# Determination of the biaxial strain in the (010) plane that gives Li4BrCl3 (C2/m) a prescribed minimum direct gap

Calculations with PBEsol in GPAW 26.7.0 are used to find the biaxial strain in the (010) plane at which the minimum direct gap of Li4BrCl3 (C2/m) comes to 5.18 eV, allowing a deviation of 0.03 eV. Only the settings -2.4, -1.2, 0, +1.2 and +2.4 % are accessible to calculation.

The search begins at -1.2 %, where the value obtained is 5.65 eV.

The result lies above the target. To establish which way to move, a second run is made at 0 %, yielding 5.50 eV.

A straight line through the last two runs reaches the target at about +2.6 %. The nearest available setting is +2.4 %, which gives 5.16 eV.

This result agrees with the target of 5.18 eV within the tolerance, and the search ends after three runs.